The runs below search for the share of P replaced by As that gives In2SbP (P3m1) a longitudinal speed of sound of 3.796 km/s, allowing 0.010 km/s either way. They were done with PET-OMAD-S in UPET 0.3.1. Calculations exist at 0, 33.3, 66.7 and 100 %. Settings in between were not run.

The first setting tried is 0 %, and the result is 3.830 km/s. The search started at one end of the available settings. That first value is too high, so the remaining candidates all lie on one side, and 33.3 % comes next. Its result is 3.757 km/s. The search ends without a match. Of the available settings, 0 % and 33.3 % are neighbours, and their results fall on either side of 3.796 km/s. Neither lies within the tolerance. The nearer one is 0 %, at 3.830 km/s. Interpolating linearly between them gives about 16 % for the target.